## Finding the biaxial strain in the (001) plane that gives SrRuO3 (I4/mcm) a target strain normal to the plane

We want to find the biaxial strain in the (001) plane that brings the strain normal to the plane of SrRuO3 (I4/mcm) to 1.20 %, give or take 0.20 %, using r2SCAN in VASP. Runs can be done at -3, -1.5, +1.5 and +3 %, but not at any setting in between or beyond.

We start at +3 % and get -1.89 %. Physics helps here: a crystal that is stretched in a plane usually gets thinner across it. As the current value is too low, we move to -1.5 %. The result is 1.18 %. That meets the target of 1.20 %. The search is complete after two runs.